Here I determine, with PBEsol calculations in GPAW, the strain along [100] under uniaxial stress at which GaAlAs2 (Cm) has a uniaxial stress of -2.0 GPa within 0.2 GPa. Runs were possible only at -1.5, -0.75, +0.75 and +1.5 %, so the answer is limited to these settings.

Starting at +1.5 %, I get 1.8 GPa. So far the result is too high, and more stretching needs more tensile stress. I therefore tried -0.75 % next and got -0.9 GPa.

A linear estimate from the last two runs puts the target near -1.67 %, so I run at -1.5 %, the closest available setting. It gives -1.9 GPa. This is within the tolerance, so I stopped after three runs.

For reference, here are all of these runs in the order in which I carried them out.

| strain (%) | uniaxial stress (GPa) |
|---|---|
| 1.5 | 1.8 |
| -0.75 | -0.9 |
| -1.5 | -1.9 |